The question is which of 11 crystals that contain oxygen reaches a mean nearest-neighbour distance of 2.261 Å to within 0.010 Å. Candidates are calculated one after another with PW91 in VASP.

The candidates with their known mean atomic mass are as follows.

| candidate | mean atomic mass (u) |
|---|---|
| CaSnB2O6 (R-3) | 27.6 |
| VMnCr4O8 (F-43m) | 31.6 |
| KTiO3 (P4mm) | 27.0 |
| LiRhO2 (R-3m) | 35.5 |
| Mg2SnO4 (spinel) | 33.0 |
| TiSi3O8 (P2/m) | 21.7 |
| BaTiO3 (R3m) | 46.6 |
| ZrSiO4 (Cmmm) | 30.6 |
| Sc2AlGaO6 (P-6m2) | 28.3 |
| SnPbO3 (Amm2) | 74.8 |
| BaSnO3 (cubic perovskite) | 60.8 |

Among crystals that contain oxygen, earlier calculations indicate that a higher mean atomic mass usually goes with a larger mean nearest-neighbour distance, and the search is guided accordingly. The calculation of TiSi3O8, as first candidate, yields 1.811 Å. Too low. Moving to a higher mean atomic mass, the search takes BaSnO3, whose mean atomic mass is 60.8 u, and obtains 2.266 Å. This is the crystal that was sought, and the search ends.